This report covers a search for the strain along [0001] under uniaxial stress that gives MgGeN2 (P3m1) a maximum zone-centre phonon frequency without LO shift of 836.7 cm⁻¹ within 0.9 cm⁻¹, based on PBEsol calculations in GPAW. No settings other than -1.5, 0, +1.5 and +3 % can be run.

Run 1 at +3 %: 818.5 cm⁻¹. Setting 0 % was chosen next. The first run, at the end of the available range, had given a value below the target, which leaves only settings on one side. The run with 0 % gives 832.4 cm⁻¹. A straight line through the last two runs reaches the target at about −0.9 %. The nearest available setting, −1.5 %, gives 837.2 cm⁻¹. This agrees with the target within tolerance, which ends the search.

All runs from this section are given below in order of execution.

```
strain (%)  max. phonon at Γ, no LO shift (cm⁻¹)
3                                          818.5
0                                          832.4
−1.5                                       837.2
```